## Dependence of the lattice parameter b of Al3As2P (Cm) on share of As replaced by Sb

Question: at which share of As replaced by Sb does the lattice parameter b of Al3As2P (Cm) reach 4.03 Å, within 0.01 Å? The answer is obtained from r2SCAN calculations in VASP 6.6.1. Calculations are available only at 0, 25, 50, 75 and 100 %.

The first run, at 0 %, gives 3.97 Å. Run 1 was placed at a boundary setting and returned a value below the target. All remaining candidates lie on one side of it. The next run, at 25 %, returned 4.02 Å. This meets the target within the tolerance. No further runs were made.